This run series determines the pressure at which the lattice parameter c of MgTe (wurtzite) reaches 7.287 Å, within 0.010 Å. Each run is a MACE-MPA-0 calculation in MACE. Only the settings 0, 1, 2, 3 and 4 GPa are available for runs.

The search starts at 0 GPa. The result is 7.513 Å. The value so far is too high. Since pressure usually shortens the lattice parameters, the next setting is taken from the side this points to. That setting is 2 GPa. It gives 7.396 Å. Fitting a straight line to the last two runs gives an estimate of 3.9 GPa. The run is made at 4 GPa, the nearest available setting. The result is 7.284 Å. This value lies within the tolerance. The search is complete after three runs.